The aim is to find the share of Hf replaced by Nb at which HfC (rock salt) has a volume per atom of 12.230 Å³, within 0.060 Å³. The runs use PBEsol in VASP. The possible settings are 0, 33.3, 66.7 and 100 %. Values between them were not calculated.

A first calculation at 100 % yields 11.001 Å³. A result that is too low at an extreme setting leaves settings on one side only. The search therefore continued with 66.7 %. This run gave 11.360 Å³. The last step went the right way but not far enough. The next run is at 0 %, further on. It gives 12.208 Å³. This is within the tolerance, and the search ended.